We're looking through 11 crystals that contain oxygen for a maximum lasting d-shell moment of 4.726 μB, with a tolerance of 0.200 μB. The maximum lasting d-shell moment of each candidate is calculated with PBEsol+DMFT in w2dynamics as we go. Just so it's clear where the structures come from, they had been relaxed with r2SCAN beforehand, not with the method used for these values. The DMFT results are for the paramagnetic state at 600 K. Here is the maximum instantaneous d-shell moment for every candidate, taken from earlier calculations:

| candidate | max. instantaneous moment of a d shell (μB) |
|---|---|
| Sr3Ni2O5 (Immm) | 1.853 |
| Hf3TiO8 (Cmmm) | 1.137 |
| VSnO4 (Cmmm) | 1.538 |
| TiIrO3 (R3c) | 1.362 |
| Co4CuPt3O8 (R-3m) | 1.048 |
| VO2 (Pbca) | 1.568 |
| VCdO3 (I4/mcm) | 1.580 |
| MgFeO2 (P4/mmm) | 3.858 |
| NbO2 (rutile) | 1.439 |
| CaMnO2 (Pmmm) | 4.878 |
| CaRu2O6 (P-31m) | 1.895 |

Earlier results for crystals that contain oxygen show that those with a larger maximum instantaneous d-shell moment mostly have a larger maximum lasting d-shell moment, so we use that to choose.

Our first calculation is for Sr3Ni2O5, which comes to 1.788 μB. Below the target. Next is MgFeO2, whose maximum instantaneous d-shell moment is larger at 3.858 μB, giving 3.838 μB. If the change between the last two results were linear, the target would sit at a maximum instantaneous d-shell moment of about 4.727 μB. Among those left, CaMnO2 is closest at 4.878 μB. It gives 4.864 μB. That matches 4.726 μB, so the search ends here after three runs.